AlN (wurtzite): volume per atom against biaxial strain in the (0001) plane

Runs in the unnamed code with r2SCAN+D3(BJ) are used to find the biaxial strain in the (0001) plane at which the volume per atom of AlN (wurtzite) comes to 10.32 Å³, to within 0.02 Å³. No setting other than -0.75, 0, +0.75 and +1.5 % can be run.

First run at +1.5 %: the result is 10.52 Å³.
+0.75 % is tried next because the value so far is too high and stretching a crystal usually gives it more volume. The result is 10.41 Å³.
Drawing a straight line through the last two results puts the target near +0.14 %. At 0 %, the nearest available, the value is 10.31 Å³.
The result is within the tolerance. The search is complete after three runs.